Among 10 crystals that contain sodium, which one has an electronic permittivity of 2.776, within 0.060? PBE calculations in Quantum ESPRESSO are run for one candidate at a time. From earlier calculations, the candidates have the following values of minimum direct gap.

```
candidate,minimum direct gap (eV)
NaMgBO3 (C2/c),3.63
KNaLi2Se2 (P4mm),2.15
NaAsF6 (R-3),4.85
NaInO2 (R-3m),1.99
NaBiF4 (R-3m),4.47
KNaNbSbO6 (F-43m),2.25
Na3SI (Pm-3m),2.48
NaAg3Cl4 (P-43m),1.86
NaBr (rock salt),4.06
Na3I2Br (P-3m1),3.36
```

For crystals that contain sodium, earlier results indicate that the electronic permittivity is mostly lower where the minimum direct gap is larger. The search uses this to decide which candidate to try.

First candidate: NaAg3Cl4, with 3.212.

Above the target. A larger minimum direct gap is needed, so Na3SI comes next, with 2.48 eV. Its result is 3.409.

Na3SI goes against the rule of thumb. Its result is further from the target. The minimum direct gap alone does not decide. The search continues. With the result too high, Na3I2Br follows, having a larger minimum direct gap of 3.36 eV. It gives 3.207.

The result is above the target. NaBr has a larger minimum direct gap (4.06 eV) and is tried next. It gives 2.832.

This crystal meets the target. Done.